Which biaxial strain in the (100) plane gives BaSrNb2O6 (P4/mmm) the required mean nearest-neighbour distance

SevenNet-l3i5 calculations in SevenNet locate the biaxial strain in the (100) plane that gives BaSrNb2O6 (P4/mmm) a mean nearest-neighbour distance of 2.241 Å, within 0.001 Å. The setup permits calculations at 0, +1, +2 and +3 % and at no other settings.

Starting at 0 %, the result is 2.223 Å. The current result is too low, and stretching a crystal usually moves its atoms apart. The search therefore tries +2 % next and obtains 2.238 Å. Progress is in the right direction but insufficient, so we push on to +3 %. This gives 2.243 Å. This search ends without a qualifying setting. The neighbouring settings +2 % and +3 % bracket the target of 2.241 Å, and neither falls within the tolerance. The closest result belongs to +3 %, at 2.243 Å. Linear interpolation between the two results gives about +2.6 % for the target.